The aim here is to find the share of Ag replaced by Pt that gives Ag2Au (C2/c) a volume per atom of 16.02 Å³ within 0.07 Å³. All calculations were done with r2SCAN in the unnamed code. Only 0, 25, 50, 75 and 100 % can be used as settings.

The first run, at 75 %, gives 16.27 Å³.

Because the result is too high and a single point gives no direction, the next run was at 100 %. It yields 15.98 Å³.

This falls within the tolerance, which ends the search after two runs.

An interpolation between the runs places exactly 16.02 Å³ at about 96.6 %.